We want to know at what number of layers the band gap of WS2 (P6_3/mmc) comes to 1.086 eV, give or take 0.040 eV. To find out, we run LDA in Quantum ESPRESSO 7.5. The crystal structures had been relaxed with PBE+D3(BJ) before these calculations. Runs can only be done at the following settings: 1, 2, 3 and 4 layers.

At 2 layers, our first calculation gives 1.298 eV. The value is above the target, but from a single run we cannot tell the direction. A second run at 1 layer gives 1.903 eV. That step went in the wrong direction. Going to the other side, at 3 layers, we get 1.068 eV. That is close enough to 1.086 eV, and the search ends after three runs.